A target Debye temperature among crystals that contain germanium

Among 10 crystals that contain germanium, a crystal with a Debye temperature of 399.7 K within 20.0 K is sought. The Debye temperature is calculated for one candidate at a time, with CHGNet 0.3.0 in the chgnet package.

The mean nearest-neighbour distance of each candidate is known from earlier calculations and is listed below.

| candidate | structure | mean nearest-neighbour distance (Å) |
|---|---|---|
| ZrHfGe2O8 | C222 | 1.9531 |
| NbGe2 | P6_222 | 2.7049 |
| Ca2TiGeO6 | P4/mmm | 2.0548 |
| GeC | zinc blende | 1.9940 |
| HfGeO4 | R-3m | 2.1316 |
| ZrGeO4 | P2/c | 1.9368 |
| Fe3Ge | Cu3Au type | 2.5463 |
| CoGe | CsCl type | 2.5132 |
| GeO2 | rutile | 1.8989 |
| Ca2VGeO6 | P4/mmm | 2.0503 |

A trend is known from earlier results for crystals that contain germanium: a larger mean nearest-neighbour distance mostly goes with a lower Debye temperature. It is applied here to guide the choice.

The Debye temperature of CoGe, taken first, comes out as 246.2 K. A smaller mean nearest-neighbour distance is sought because the last value is too low. The candidate HfGeO4 (2.1316 Å) is taken and gives 405.9 K. The crystal sought is thereby found, and no further candidates are examined.